## Finding the right share of Si replaced by Sn for a chosen band gap in Si3Ge3N8 (P-6)

The goal is a band gap of 2.6 eV for Si3Ge3N8 (P-6), give or take 0.2 eV. The question is what share of Si replaced by Sn gets there. We use PBEsol calculations in VASP 6.6.1 to find out. Runs were possible at a fixed set of settings only. These were 0, 33.3, 66.7 and 100 %.

The first run is at 66.7 %. It gives 1.4 eV. This falls short of the target. A single run cannot show the trend, so we test 100 %. It gives 0.7 eV. Fitting a straight line to the last two runs gives about 10 %. So the next run is at 0 %. It gives 3.2 eV. A linear estimate puts the target at roughly 24 %. We try 33.3 %, the nearest setting, and get 2.2 eV. Between 0 % and 33.3 % there are no other settings to try. Their results fall on either side of 2.6 eV, but neither is close enough. The nearer one is 33.3 %, which gives 2.2 eV. A straight line between the two results crosses the target at about 20 %.